The pressure at which the band gap of ZnF2 (rutile) comes to 3.402 eV, within 0.005 eV, is sought. Calculations were performed with LDA in FLEUR. All calculations were performed on structures previously relaxed with PBEsol. No settings other than 0, 3, 6, 9 and 12 GPa were considered in the calculations.

The search is started at 0 GPa, where 3.383 eV is obtained. The extreme setting used first gave too low a value. Consequently, only the settings on one side were left to be tried, and the run with 6 GPa followed, yielding 3.425 eV. A linear estimate through the last two results gives about 2.7 GPa. The closest available setting, 3 GPa, is used next and yields 3.402 eV. This value lies within the tolerance, so the search was concluded after three runs.